Finding the biaxial strain in the (0001) plane that gives La3Ag3Si2Ge (P-6) the wanted strain normal to the plane

At which biaxial strain in the (0001) plane does the strain normal to the plane of La3Ag3Si2Ge (P-6) reach -0.483 %, within 0.090 %? To answer this, we ran PBEsol calculations in VASP 6.6.1. We only have calculations at -1, -0.5, +0.5 and +1 %, so those are the settings to choose from.

The search begins at -0.5 %, with a result of 0.456 %. So far the result is too high. We know that a crystal that is stretched in a plane usually gets thinner across it, so the search moves to +1 %. That run gives -0.875 %. Going by a straight line through the last two runs, the target should be at about +0.56 %. Running at the nearest setting, +0.5 %, gives -0.440 %. This is close enough to the target of -0.483 %, and the search ends after three runs.